The maximum zone-centre phonon frequency without LO shift across crystals of space group Fddd and the crystal closest to a target

Out of 9 crystals of space group Fddd, we want the one with a maximum zone-centre phonon frequency without LO shift of 426.4 cm⁻¹, within 5.0 cm⁻¹. Candidates are calculated in turn with PET-MAD-S 1.6, using UPET. Earlier calculations give the volume per atom of each candidate. The table below lists them.

| candidate | volume per atom (Å³) |
|---|---|
| HfSi2 | 16.0 |
| K2AgSbS4 | 28.8 |
| VSi2 | 12.4 |
| TaSi2 | 14.3 |
| Al2Ru | 13.8 |
| NbSi2 | 14.5 |
| TiSi2 | 13.9 |
| ZrSi2 | 16.7 |
| Rb2Pd3Te4 | 32.2 |

Earlier results for crystals of space group Fddd show that those with a larger volume per atom mostly have a lower maximum zone-centre phonon frequency without LO shift. We use this to choose the next candidate.

1. First up is TaSi2, which gives 418.6 cm⁻¹.
2. Too low. We move to a smaller volume per atom and take Al2Ru, with 13.8 Å³, which gives 465.7 cm⁻¹.
3. Since that is too high, we choose TiSi2, with a larger volume per atom of 13.9 Å³, and obtain 425.5 cm⁻¹.

So this crystal is the one we were looking for.